Search over biaxial strain in the (001) plane for a given mean nearest-neighbour distance of Ca2LiMg (Heusler)

For Ca2LiMg (Heusler), we look for the biaxial strain in the (001) plane at which the mean nearest-neighbour distance equals 3.465 Å within a tolerance of 0.001 Å. The answer is found by running PBE calculations in CP2K at several settings. Runs can be carried out at -1.5, -1, -0.5 and 0 % and at no other settings.

A first calculation at 0 % returns 3.469 Å.
The value so far was too high, and since stretching a crystal usually moves its atoms apart, the search moved to −0.5 %, which gave 3.465 Å.
The result falls within the tolerance around the target 3.465 Å, which ended the search after two runs.